Calculations with PBEsol, performed in GPAW, are used to locate the pressure at which AlCuAg (Imm2) has a lattice parameter c of 8.582 Å, within 0.009 Å. Within this study, a crystal can be computed at 0, 1.5, 3 and 6 GPa only.

The first run, at 0 GPa, gives 8.660 Å. It is well established that pressure usually shortens the lattice parameters. As the current result was too high, the setting 1.5 GPa was the sensible next choice, and it returned 8.630 Å. On a linear estimate from the last two runs, the target lies near 3.9 GPa. The nearest setting on offer is 3 GPa, with a result of 8.602 Å. The last step went the right way but not far enough, so the next run is at 6 GPa, further on. It gives 8.555 Å. Between the neighbouring settings 3 GPa and 6 GPa, the results straddle 8.582 Å, and neither is close enough to count as a success. Of the two, 3 GPa comes nearer, giving 8.602 Å. A linear estimate places the target at roughly 4.3 GPa.